Among 14 crystals that contain titanium, find one with a shear modulus of 148.47 GPa to within 4.00 GPa. Each candidate needs its own PET-OMAD-S calculation in UPET 0.3.1. Below is the formation energy for each candidate. These values come from earlier calculations.

| candidate | formation energy (eV/atom) |
|---|---|
| Hf2TiNb2N5 (I4mm) | -1.645 |
| HfTi2NbN4 (P-6m2) | -1.741 |
| TiMoSiGe (P-6m2) | -0.369 |
| Zr2Hf2TiN5 (I4mm) | -1.933 |
| Ti2RuMoN2 (Imm2) | -0.871 |
| TiMo3 (Cmmm) | -0.059 |
| Hf2TiWSi8 (C222) | -0.549 |
| TiTaRe2 (Pmmm) | -0.249 |
| HfTiGe2 (Pmma) | -0.527 |
| TiInCu2 (Heusler) | -0.152 |
| Ti3Al4Pt (Pm) | -0.504 |
| TiInAu2 (Heusler) | -0.331 |
| Ti2TaNbSi8 (Amm2) | -0.578 |
| TiCu6W (Pmm2) | 0.121 |

Earlier results for crystals that contain titanium show a pattern. Those with a higher formation energy mostly have a lower shear modulus. This guides our choice.

1. Our first choice is Hf2TiWSi8. The calculation gives 107.98 GPa.
2. The result is below the target. We move to Ti2RuMoN2, with a lower formation energy of -0.871 eV/atom. Its result is 112.89 GPa.
3. That is too low. So we pick a crystal with a lower formation energy: Hf2TiNb2N5, whose formation energy is -1.645 eV/atom. It gives 148.76 GPa.

The search ends here. This crystal is the one.